**Choosing a crystal with a set surface energy from a group of films with (001) faces**

Among 11 films with (001) faces, the aim was to find one with a surface energy of 2.281 J/m², within 0.090 J/m². Each candidate was calculated separately with SevenNet-0 in SevenNet 0.13.0. Earlier calculations had given the mean nearest-neighbour distance for each candidate, as shown in the following table.

| candidate | crystal structure | film | mean nearest-neighbour distance (Å) |
|---|---|---|---|
| SnAs(001) | rock salt | 8.6 Å | 2.7988 |
| VB(001) | Cmcm | 5.9 Å | 1.9928 |
| CoB(001) | Pnma | 7.8 Å | 1.9343 |
| AlGaO3(001) | C2/m | 22.2 Å | 1.8105 |
| Mg2Cd(001) | Cmcm | 7.6 Å | 3.0545 |
| NaTmO2(001) | I4_1/amd | 5.1 Å | 2.2059 |
| Sr3SiO(001) | Pnma | 14.1 Å | 2.6565 |
| Hf2NbN3(001) | Immm | 19.0 Å | 2.1837 |
| Ga4Ni3(001) | C2/m | 9.1 Å | 2.3948 |
| WMo2Si6(001) | C222 | 19.9 Å | 2.5348 |
| ZrRuP(001) | Pnma | 7.3 Å | 2.4597 |

Since earlier results for films with (001) faces mostly paired a larger mean nearest-neighbour distance with a lower surface energy, this was used to decide which candidate to try.

For the first candidate, CoB(001), the surface energy was 2.599 J/m².

To bring the value down, a candidate with a larger mean nearest-neighbour distance was needed. The choice was VB(001), at 1.9928 Å, and its result was 3.412 J/m².

The result for VB(001) did not follow the rule of thumb and moved away from the target. Other factors besides the mean nearest-neighbour distance must have played a part, and the search went on. Because the result was too high, the search turned to a larger mean nearest-neighbour distance. Ga4Ni3(001), with a mean nearest-neighbour distance of 2.3948 Å, gave 1.085 J/m².

A linear estimate based on the last two results gave a mean nearest-neighbour distance of about 2.1882 Å. The closest remaining candidate, Hf2NbN3(001) at 2.1837 Å, gave 2.307 J/m².

This identified the crystal that had been sought, so no more candidates were checked.